The question is at which strain along [0001] under uniaxial stress the minimum direct gap of BeO (wurtzite) reaches 7.615 eV, within 0.020 eV. I answered it with TPSS calculations in Quantum ESPRESSO 7.5. Before these calculations, the structures had been relaxed with PBEsol. We can run the calculations at -3, -1.5, 0, +1.5 and +3 % and at no other setting.

The first run is at 0 % and gives 7.757 eV. The result lies above the target, so a second point is needed to find the direction. At +1.5 % the value is 7.625 eV. That result is within the tolerance of the target, which ends the search.